Which of 11 crystals of space group R-3m reaches a band gap of 2.673 eV, within 0.100 eV? G0W0@HSE06 calculations in VASP 6.6.1 test one candidate at a time. The structures were relaxed beforehand with r2SCAN, a different method.

Each candidate's mean atomic mass is known beforehand and listed below.

```
candidate  mean atomic mass (u)
CdCN2                     38.11
AgGaS2                    60.43
CaZrN2                    39.83
GaAlN2                    31.18
SrZrN2                    51.71
YGaN2                     46.66
BP                        20.89
GaInN2                    53.14
ScGaN2                    35.67
InAgS2                    71.70
ZrPbN2                    81.61
```

For crystals of space group R-3m, earlier results suggest that the band gap is mostly smaller where the mean atomic mass is higher, so the choice follows the mean atomic mass.

Starting with SrZrN2, the calculated band gap is 1.087 eV.

To go up, the next choice is GaAlN2, whose mean atomic mass of 31.18 u is lower. It gives 4.122 eV.

Linear estimate: a mean atomic mass of about 40.98 u. Nearest remaining candidate CaZrN2 (39.83 u), result 1.460 eV.

The linear estimate from the last two results is a mean atomic mass of about 35.89 u. The closest remaining candidate is ScGaN2, at 35.67 u: 2.730 eV.

This is the crystal that was wanted, and the search ends.